At which strain along [0001] under uniaxial stress does Al5GaN6 (P31m) reach a band gap of 4.060 eV, within 0.007 eV? Runs with MS2 in GPAW answer this. The crystal structures used here had been relaxed with PBEsol. The available settings are -4.5, -3, -1.5 and 0 %, and no others can be run.

The first calculation, at 0 %, returns 4.085 eV.
Run one sat at the edge of the available settings and came out too high. With one side left to search, -3 % is next. Result: 4.020 eV.
A straight line through the last two runs reaches the target near -1.2 %. Nearest available setting -1.5 % gives 4.064 eV.
This result is close enough to 4.060 eV, and the search ends.

The table gives all runs described here, in chronological order.

| strain (%) | band gap (eV) |
|---|---|
| 0 | 4.085 |
| -3 | 4.020 |
| -1.5 | 4.064 |